### Finding the biaxial strain in the (0001) plane that gives VW3SeS7 (P3m1) a chosen mean nearest-neighbour distance

The question here is which biaxial strain in the (0001) plane brings the mean nearest-neighbour distance of VW3SeS7 (P3m1) to 2.4159 Å, with a tolerance of 0.0010 Å. The runs were done with PBE+D3(BJ) in VASP 6.6.1. Only the settings -2, -1, 0, +1 and +2 % are available for runs.

Our first run is at 0 %. It yields 2.4017 Å. Because stretching a crystal usually moves its atoms apart, a value that is too low calls for +1 % next. This run gives 2.4088 Å. A linear estimate from the last two runs puts the target near +2.0 %. We run at +2 %, the closest setting available, and get 2.4162 Å. This meets the target of 2.4159 Å within the tolerance, so no further runs are needed. In total the search took three runs.

The table below lists every run described above, in the order in which it was made.

| strain (%) | mean nearest-neighbour distance (Å) |
|---|---|
| 0 | 2.4017 |
| 1 | 2.4088 |
| 2 | 2.4162 |